A target minimum direct gap among crystals that contain tantalum

We are looking among 12 crystals that contain tantalum for one with a minimum direct gap of 2.660 eV, give or take 0.060 eV. Each candidate is calculated separately with LDA in GPAW. The crystal structures were relaxed beforehand with PBE, a different method from the one used here.

The mean atomic mass of each candidate is already known and listed here.

```
candidate              mean atomic mass (u)
TaNbH2O6 (R3)                            37
LuTaPb2O6 (R3)                           87
Ba2TaBiO6 (Pmm2)                         76
NaLiTaNbO6 (C2)                          40
LiTaO3 (P4/mbm)                          47
TaNbO5 (Cm)                              51
TaNO (P2_1/c)                            70
Li2TaNbO6 (R-3)                          38
Ta2O5 (Pmmn)                             63
TaFeSb (half-Heusler)                   120
Ta3N5 (Cmcm)                             77
TaAlO4 (P-4m2)                           45
```

Among crystals that contain tantalum, a higher mean atomic mass has mostly gone with a smaller minimum direct gap in earlier results. That guides which candidate we try.

The first calculation, for Li2TaNbO6, gives a minimum direct gap of 2.870 eV. Too high, which points to a higher mean atomic mass. TaAlO4, at 45 u, gives 2.900 eV. The result for TaAlO4 moved away from the target, against the rule of thumb, so mean atomic mass is not all that counts. We continue. Since that is too high, we choose LiTaO3, with a higher mean atomic mass of 47 u, and obtain 2.620 eV. So this crystal is the one we were looking for.